# The volume per atom of SiGeN2O (P2_1) as a function of biaxial strain in the (010) plane

This section reports on a search for the biaxial strain in the (010) plane at which SiGeN2O (P2_1) attains a volume per atom of 12.73 Å³, with a tolerance of 0.03 Å³. All runs use PBEsol in VASP 6.6.1. Runs are possible at -1.5, -0.75, 0, +0.75 and +1.5 % and at no other settings.

The initial run was made at 0 % and produced 12.89 Å³.

The value obtained so far is too high. Since stretching a crystal usually gives it more volume, the next run was made at -0.75 %, which gives 12.72 Å³.

The tolerance is met, and the search is accordingly closed.